One candidate at a time, r2SCAN calculations in the unnamed code give the change in volume per atom of 11 point defects in crystals that contain oxygen, with the aim of reaching 8.9 % within 0.2 %.

Values of the distance to the site's neighbours for all candidates come from earlier calculations and are shown here.

| candidate | crystal structure | defect | mean distance to neighbours (Å) |
|---|---|---|---|
| WO3 | P6/mmm | Te-doped, cell of 24 atoms | 1.9047 |
| ZnGeO3 | R3c | Si-doped, cell of 40 atoms | 1.8274 |
| Ba2ZrHfO6 | P4/mmm | Nb-doped, cell of 40 atoms | 2.0503 |
| BaSr2Ti3O9 | P-3m1 | Sb-doped, cell of 45 atoms | 1.9701 |
| MnAl2O4 | spinel | Fe-doped, cell of 56 atoms | 1.9802 |
| TiRuO4 | Cmmm | 25% N | 2.0279 |
| Si2N2O | Cmc2_1 | Mn-doped, cell of 40 atoms | 1.8237 |
| SrSiO3 | cubic perovskite | S-doped, cell of 40 atoms | 2.2621 |
| HfSiO4 | I4_1/amd | Zn-doped, cell of 48 atoms | 1.8214 |
| ZnCdO2 | P-4m2 | Al-doped, cell of 32 atoms | 1.7919 |
| CdO | rock salt | 3.7% As | 2.5610 |

For point defects in crystals that contain oxygen, earlier results indicate that the distance to the site's neighbours and the change in volume per atom tend to rise together: a larger distance to the site's neighbours mostly means a larger change in volume per atom. The choice of candidates follows this.

The first candidate is Al-doped ZnCdO2, and its change in volume per atom comes out as -0.7 %.

With the value too low, a candidate with a larger distance to the site's neighbours follows. S-doped SrSiO3, whose distance to the site's neighbours is 2.2621 Å, gives 8.8 %.

This matches the target of 8.9 %, so the search stops with this crystal.